Crystals of space group P-6m2 screened for a prescribed effective hole mass

The aim is to identify which of 12 crystals of space group P-6m2 has an effective hole mass of 0.9 mₑ within 0.1 mₑ. Candidates are calculated one after another with LDA in CP2K 2026.2. Earlier calculations provide the band gap for each candidate. These values are collected below.

| candidate | band gap (eV) |
|---|---|
| Cd3SnBr8 | 1.40 |
| AlB3P2N2 | 0.56 |
| GaSe | 0.73 |
| YAlN2 | 0.58 |
| Al6PN5 | 1.39 |
| B4PN3 | 0.35 |
| SiGe | 0.33 |
| In3Br2Cl | 0.67 |
| GeSiC2 | 1.38 |
| Y2ScAlO6 | 3.07 |
| Ca2PBr | 1.32 |
| GaInSe2 | 0.40 |

Earlier results for crystals of space group P-6m2 show that those with a larger band gap mostly have a larger effective hole mass. This is used to guide the choice of candidates. The first candidate is SiGe, for which an effective hole mass of 0.2 mₑ is obtained. This result is below the target, so a crystal with a larger band gap is taken next: Ca2PBr, whose band gap is 1.32 eV. It gives 0.8 mₑ. This is within the tolerance around the target of 0.9 mₑ, so this crystal is the one sought. The search is ended after two runs.